In this part I wanted to find out at which share of N replaced by O the lattice parameter c of ScAlIn2N4 (Pm) reaches 5.9283 Å, within 0.0005 Å. To answer this I ran calculations with PBEsol in VASP. My calculations are limited to the settings 0, 6.25, 12.5 and 25 %.

The first calculation was at 0 %, and the result was 5.9319 Å.

The starting setting was already at the limit of the range, and the value was too high, so only one direction was left to search. The run with 6.25 % gave 5.9284 Å.

Since this lies within the tolerance, I took it as the final result and stopped.